The target is a strain normal to the plane of 1.61 % for CrRh3 (Cu3Au type), to within 0.20 %. The setting varied is biaxial strain in the (001) plane, and each run uses LDA in GPAW 26.7.0. Calculations are available only at the following settings: -2, -1, +1 and +2 %.

A first calculation at −1 % returns 0.86 %.

Given that a crystal that is stretched in a plane usually gets thinner across it, and that the present result is too low, the search continues with −2 %. The value there is 1.74 %. With that, the result lies within the tolerance, and the search stops after two runs.